**Tuning the density of ZrHf5N6 (P-6m2) by biaxial strain in the (11-20) plane**

The density of ZrHf5N6 (P-6m2) should come to 13.02 g/cm³, within 0.03 g/cm³. The biaxial strain in the (11-20) plane that achieves this is sought with PBE in VASP. At -3.6, -2.4, -1.2 and 0 % a run is possible, and at no other setting.

At 0 %, the first result is 12.57 g/cm³. Because stretching a crystal usually lowers its density, a value that is too low calls for a move toward −2.4 %. There the result is 13.02 g/cm³. Here the search ends, since the result is within the tolerance.